Tuning the mean nearest-neighbour distance of Zn3CdHgS5 (R3m) by biaxial strain in the (0001) plane

I now ask what biaxial strain in the (0001) plane brings the mean nearest-neighbour distance of Zn3CdHgS5 (R3m) to 2.3765 Å, allowing a tolerance of 0.0009 Å. To find out, I carried out a series of r2SCAN calculations in VASP. The available data are limited to the settings -1.6, -0.8, 0, +0.8 and +1.6 %.

A first calculation at 0 % yields 2.3859 Å.

It is known that stretching a crystal usually moves its atoms apart. With the current value too high, this points me towards -1.6 %, where the result is 2.3767 Å. The result falls within the tolerance, and two runs were enough to reach it.